To find a minimum optical phonon frequency of 108.95 cm⁻¹, within 2.00 cm⁻¹, among 12 crystals of space group P4/nmm, I ran PBEsol calculations in Quantum ESPRESSO 7.5 for one candidate after another.

Earlier calculations provide the bulk modulus for every candidate, as shown in the following table.

```
candidate  bulk modulus (GPa)
RbLiS                    27.1
NaLiTe                   25.0
PbIF                     19.8
ZrSiSe                  117.0
TiSiSe                  125.8
MoSiAs                  177.8
WSiAs                   186.6
HfSiSe                  122.6
ScInN2                  194.6
TaMoN                   329.8
KLiSe                    26.7
KMgP                     32.6
```

Earlier results for crystals of space group P4/nmm show that those with a higher bulk modulus mostly also have a higher minimum optical phonon frequency, and this is used to guide the choice of candidates.

1. For the first candidate, ScInN2, the minimum optical phonon frequency comes out as 114.91 cm⁻¹.
2. That is too high, so the next candidate should have a lower bulk modulus: MoSiAs, at 177.8 GPa. It gave 128.65 cm⁻¹.
3. Contrary to the expected trend, MoSiAs took the result further from the target. The bulk modulus alone does not decide the outcome. Since the result is above the target, I chose a crystal with a lower bulk modulus, namely ZrSiSe (117.0 GPa), which gave 113.24 cm⁻¹.
4. The value is too high. Moving to a lower bulk modulus, the next candidate was RbLiS, with 27.1 GPa, and it gave 74.84 cm⁻¹.
5. The value is too low. Moving to a higher bulk modulus, the next candidate was KMgP, with 32.6 GPa, and it gave 108.12 cm⁻¹.

This crystal is therefore the one that was sought.